The runs below seek the biaxial strain in the (001) plane at which TaNbN2 (Imm2) has a density of 11.39 g/cm³, within 0.02 g/cm³. All of them were carried out with PBE in CP2K. Calculations in this data set can be run only at 0, +0.8, +1.6 and +2.4 %, and no intermediate settings are available.

At 0 %, the starting point, the calculation yields 11.52 g/cm³. The value so far was too high, and since stretching a crystal usually lowers its density, the search moved to +0.8 %, which gave 11.39 g/cm³. That result lies close enough to the target of 11.39 g/cm³, and no further runs were needed.